Goal: find the biaxial strain in the (0001) plane at which Bi3SbTe6 (R3m) has a volume per atom of 32.69 Å³ (±0.04 Å³). All runs used SevenNet-0+D3(BJ) in SevenNet. Runs are only available at -2.4, -1.6, -0.8 and 0 %.

At -0.8 % the result is 32.77 Å³. The value is too high, and since stretching a crystal usually gives it more volume, the next run uses -1.6 %. It gives 32.55 Å³. There is no setting that hits 32.69 Å³. It falls between the results of the adjacent settings -1.6 % and -0.8 %, both outside the tolerance. Closest: -0.8 %, with 32.77 Å³. By linear interpolation the target corresponds to about -1.09 %.